Picking out one of the crystals that contain sodium by its elastic constant C11

Here we search 8 crystals that contain sodium for one whose elastic constant C11 comes to 231.91 GPa within 8.00 GPa. Calculations with PBEsol in VASP 6.6.1 are run for one candidate at a time.

The following table gives, for each candidate, the mean nearest-neighbour distance found in earlier calculations.

```json
[
  {"candidate": "NaCrS2", "structure": "P-3m1", "mean nearest-neighbour distance (Å)": 2.5096},
  {"candidate": "NaLi2Pb", "structure": "Heusler", "mean nearest-neighbour distance (Å)": 3.0072},
  {"candidate": "Na2HgI4", "structure": "P-42m", "mean nearest-neighbour distance (Å)": 2.8961},
  {"candidate": "NaSbO3", "structure": "P4/mbm", "mean nearest-neighbour distance (Å)": 2.0747},
  {"candidate": "BaNa3LuSe4", "structure": "P-43m", "mean nearest-neighbour distance (Å)": 2.8149},
  {"candidate": "NaLaSi2O6", "structure": "P4/mmm", "mean nearest-neighbour distance (Å)": 1.9371},
  {"candidate": "NaTiCuN2", "structure": "P-4m2", "mean nearest-neighbour distance (Å)": 2.1100},
  {"candidate": "NaSbTeSe", "structure": "R3m", "mean nearest-neighbour distance (Å)": 2.9534}
]
```

Among crystals that contain sodium, earlier results show that the elastic constant C11 is mostly lower when the mean nearest-neighbour distance is larger. This guided which candidate we tried.

First we calculate NaLaSi2O6, which gives 368.31 GPa.

This is too high, so we next take a crystal with a larger mean nearest-neighbour distance: NaCrS2, whose mean nearest-neighbour distance is 2.5096 Å. It gives 132.97 GPa.

The result is below the target. Following the rule of thumb, we turn to a smaller mean nearest-neighbour distance and try NaTiCuN2 (2.1100 Å), which gives 210.15 GPa.

From a linear estimate based on the last two results, a mean nearest-neighbour distance of about 1.9973 Å should reach the target. The best match left is NaSbO3, at 2.0747 Å, which gives 237.25 GPa.

This crystal fulfils the target of 231.91 GPa. It is the one we were looking for, found after four runs.